### A search of crystals of three elements for a given band gap

The target is a band gap of 2.014 eV, within 0.100 eV. The candidates are 10 crystals of three elements. They are calculated one after the other with PBE+D3 in CP2K.

The table lists the mean atomic mass of each candidate, which is already known:

```
candidate,structure,mean atomic mass (u)
ZnSiN2,P-6m2,30.4
Ca5Se4O,I4/mmm,53.2
SnSeS,P2_1/m,76.6
Ca2OF2,Cmmm,26.8
Rb3HI2,P4/mmm,85.2
In2SbP,P3m1,95.6
BaSr3F8,C2/m,46.0
Mg3ZnO4,Pm-3m,25.3
InCuAg2,Pmn2_1,98.5
GaInSb2,P3m1,107.0
```

For crystals of three elements, mean atomic mass and band gap mostly move in opposite directions in earlier results. A higher mean atomic mass thus points to a smaller band gap. This rule is limited to crystals of three elements.

GaInSb2 is calculated first and gives 0.000 eV.

Too low. Next comes SnSeS, whose mean atomic mass is lower at 76.6 u. Its result is 0.636 eV.

Below target. We move to a lower mean atomic mass and calculate Ca5Se4O, at 53.2 u. This gives 1.923 eV.

This is within the tolerance. The search is complete.